### SrSnO3 (cubic perovskite): mean nearest-neighbour distance against pressure

We seek the pressure at which SrSnO3 (cubic perovskite) has a mean nearest-neighbour distance of 2.1482 Å, to within 0.0020 Å. The mean nearest-neighbour distance is calculated with LDA using VASP. Consider only 0, 2.5, 5 and 10 GPa, since runs at any other setting are not possible here.

The first run, at 0 GPa, gives 2.1851 Å. The current result is too high. It is known that pressure usually brings the atoms closer together. The search therefore moves to 5 GPa, which gives 2.1655 Å. Drawing a straight line through the last two results puts the target near 9.4 GPa. The closest setting available is 10 GPa. It gives 2.1481 Å. The tolerance is satisfied, and the search is complete.

The complete sequence of runs is summarized below.

| pressure (GPa) | mean nearest-neighbour distance (Å) |
|---|---|
| 0 | 2.1851 |
| 5 | 2.1655 |
| 10 | 2.1481 |